Looking through crystals that contain oxygen for the right band gap

Among 9 crystals that contain oxygen, I'm looking for one whose band gap comes to 2.5 eV, within 0.1 eV. Method: optB88-vdW in SIESTA, one candidate per run. Here is the formation energy for each candidate, taken from earlier calculations.

| candidate | formation energy (eV/atom) |
|---|---|
| Hf2TiGeO8 (P2) | −3.138 |
| LaAl2BiO6 (R32) | −3.036 |
| TaNbO5 (I4mm) | −2.832 |
| LaYO3 (C2/m) | −3.840 |
| Sr2LaNbO6 (Fm-3m) | −3.269 |
| Rb2TaNbO6 (P4/mmm) | −2.987 |
| Hf2SiGeO8 (I-4m2) | −3.135 |
| MgZn5O6 (P31m) | −2.040 |
| YScAl2O6 (P-3m1) | −3.589 |

Past results on crystals that contain oxygen point one way. A higher formation energy usually comes with a smaller band gap, and that helps decide what to try. I started with Hf2TiGeO8, which gives a band gap of 3.0 eV. The result is above the target, so the next candidate should have a higher formation energy. TaNbO5 has −2.832 eV/atom and comes out at 1.2 eV. A linear estimate from the two most recent results suggests a formation energy of approximately −3.053 eV/atom. The nearest remaining candidate is LaAl2BiO6, with −3.036 eV/atom, which yields 2.6 eV. That matches the target of 2.5 eV, and the search is done after three runs.